For 13 crystals that contain cadmium, the task is to find one whose maximum zone-centre phonon frequency without LO shift equals 337 cm⁻¹ within 9 cm⁻¹, by calculating the maximum zone-centre phonon frequency without LO shift of single candidates in CP2K with PBE+D3. The following values of mean nearest-neighbour distance were taken from earlier calculations on the candidates.

```
candidate      structure  mean nearest-neighbour distance (Å)
Cd3Bi2S2Cl8         C2/m                                2.629
Cd2TeS              P3m1                                2.627
Cd2SeS               R3m                                2.579
CdSiN2               R3m                                1.839
CdAg           CsCl type                                2.932
Cd2Hg2TeS3          P3m1                                2.594
Zn2Cd2TeS3          P3m1                                2.446
CdTe         zinc blende                                2.833
CdS             wurtzite                                2.552
CdHgBr4            P-4m2                                2.652
SrCd           CsCl type                                3.507
Cd5Hg2TeS6           R3m                                2.572
HgCdSe2             P3m1                                2.667
```

The choice of candidates is guided by earlier results for crystals that contain cadmium, in which a larger mean nearest-neighbour distance mostly goes with a lower maximum zone-centre phonon frequency without LO shift. The search begins with CdTe, giving 145 cm⁻¹. As the last result is too low, CdS, with a smaller mean nearest-neighbour distance (2.552 Å), was calculated next and gave 291 cm⁻¹. A linear estimate from the last two points places the target near a mean nearest-neighbour distance of 2.463 Å. The closest remaining candidate is Zn2Cd2TeS3, at 2.446 Å, which yielded 335 cm⁻¹. With this result inside the tolerance, the search among the crystals was concluded after three runs.